It is to be found which of 11 films that contain antimony reaches an ionisation energy of 4.4 eV to within 0.1 eV. For this, PW91 calculations in SIESTA are run on one candidate at a time. Prior to these calculations, all structures were relaxed with PBEsol.

Below, the candidates are listed together with their band gap, known from earlier calculations.

```
candidate          crystal structure                    film  band gap (eV)
Si4SbN3O2(110)                     –  9 Å, Sb at the surface          0.680
In2SbP(11-20)                   P3m1                   6.6 Å          0.688
Rb3Sb(0001)                 P6_3/mmc                  16.7 Å          0.384
In3SbAs2(100)                  I-4m2                   6.6 Å          0.245
GaIn4Sb5(100)                   Imm2                   6.8 Å          0.196
Ga3SbAs2(100)                     C2                  12.4 Å          0.768
ZnSnSbAs(11-20)                  R3m                   4.3 Å          0.721
Li2NbSbO6(010)                  Amm2                  13.3 Å          1.537
Al3Ga2Sb5(100)                    C2                  19.4 Å          0.567
K3SbS4(001)                    I-43m                  11.5 Å          2.217
GaIn2SbAs2(11-20)               P3m1                   8.6 Å          0.900
```

The selection is guided by a trend seen in earlier results for films that contain antimony: where the band gap is larger, the ionisation energy is mostly higher as well. A first calculation was made for ZnSnSbAs(11-20), giving 4.9 eV. That is too high, so the next candidate should have a smaller band gap: Al3Ga2Sb5(100), with a band gap of 0.567 eV. It gives 4.5 eV. The result matches the target, 4.4 eV, and this crystal is accepted. The search is completed after two runs.